In this part we want to find which of 12 germanium-doped crystals has a maximum gap near the Fermi level of 0.583 eV, within 0.070 eV. The maximum gap near the Fermi level is calculated for one candidate at a time with PBE in VASP. Earlier calculations give us the distance to the site's neighbours of each candidate, listed in the following table.

| candidate | crystal structure | defect | mean distance to neighbours (Å) |
|---|---|---|---|
| Ga2AsP | R3m | Ge-doped, cell of 28 atoms | 2.478 |
| CaBi2O4 | Imma | Ge-doped, cell of 28 atoms | 1.831 |
| AlInP2 | P-4m2 | Ge-doped, cell of 32 atoms | 2.481 |
| Al5As4P | R3m | Ge-doped, cell of 30 atoms | 2.553 |
| ScNiSb | half-Heusler | Ge-doped, cell of 24 atoms | 2.605 |
| Sc2AlGaO6 | R3 | Ge-doped, cell of 40 atoms | 2.099 |
| BaLaGaO4 | P2_12_12_1 | Ge-doped, cell of 28 atoms | 1.917 |
| ScInN2 | P-3m1 | Ge-doped, cell of 36 atoms | 2.131 |
| GaIn2P3 | P3m1 | Ge-doped, cell of 24 atoms | 2.434 |
| LiP5 | Pna2_1 | Ge-doped, cell of 24 atoms | 2.423 |
| Si | diamond | Ge-doped, cell of 54 atoms | 2.407 |
| AlP | Imm2 | Ge-doped, +0.8% biaxial strain in the (110) plane, cell of 32 atoms | 2.460 |

Our choice was guided by earlier results for germanium-doped crystals, where those with a larger distance to the site's neighbours mostly have a smaller maximum gap near the Fermi level. First we calculated Ge-doped CaBi2O4: 1.743 eV. This is higher than we want, so we went to Ge-doped ScInN2, whose distance to the site's neighbours of 2.131 Å is larger. We get 0.686 eV. This is too high, so next we tried a crystal with a larger distance to the site's neighbours: Ge-doped Si, whose distance to the site's neighbours is 2.407 Å. It gives 0.606 eV. So this is the crystal we were looking for.